Determination of the biaxial strain in the (001) plane at which K3Sb (Fm-3m) attains a specified minimum direct gap

At which biaxial strain in the (001) plane does the minimum direct gap of K3Sb (Fm-3m) come to 0.75 eV, to within 0.01 eV? This is answered here by PBE calculations using FLEUR. All crystal structures had first been relaxed with r2SCAN before the values were calculated. Calculations are available only at the settings 0, +1.2, +2.4 and +3.6 %.

At 0 %, a value of 0.80 eV is obtained. At the outermost setting used in the first run, the value came out too high, which leaves only the settings on one side. Of these, +1.2 % is taken next and gives 0.75 eV. The target of 0.75 eV is thus reached within the tolerance, and the search ends here.